Setting the biaxial strain in the (010) plane so that W5Mo2 (C2/m) has the required mean nearest-neighbour distance

Problem: at which biaxial strain in the (010) plane does the mean nearest-neighbour distance of W5Mo2 (C2/m) reach 2.7052 Å, to within 0.0030 Å? This is answered by calculations with PBE in VASP. Restrict the search to -2.4, -1.6, -0.8 and 0 %, since these are the only settings at which runs can be carried out.

A first calculation at 0 % yields 2.7500 Å. At present the value is too high. It is known that stretching a crystal usually moves its atoms apart, so the search moves to -0.8 %. This gives 2.7289 Å. A straight line through the two latest results meets the target near -1.70 %, so the next run is at -1.6 %: 2.7064 Å. That is close enough to the target, so we stop here.

Below is a summary of every run, listed in the order in which it was done.

| strain (%) | mean nearest-neighbour distance (Å) |
|---|---|
| 0 | 2.7500 |
| -0.8 | 2.7289 |
| -1.6 | 2.7064 |